We look for the thickness of a film with (11-20) faces at which CoPdSeO (R3m) has a surface energy of 0.315 J/m². A deviation of up to 0.010 J/m² is accepted. Each run is a PBE calculation with CP2K. Runs can be done at 4.8, 6.3, 7.9 and 9.5 Å and nowhere else. Any answer has to come from one of these settings.

The first run, at 4.8 Å, gives 0.555 J/m². Run one sat at the edge of the available settings. The value it gave was too high. So the search can only move one way from here. Next up is 7.9 Å, which gives 0.390 J/m². Right direction, too short a step. A run at 9.5 Å gives 0.312 J/m². That is close enough to 0.315 J/m². We stop after three runs.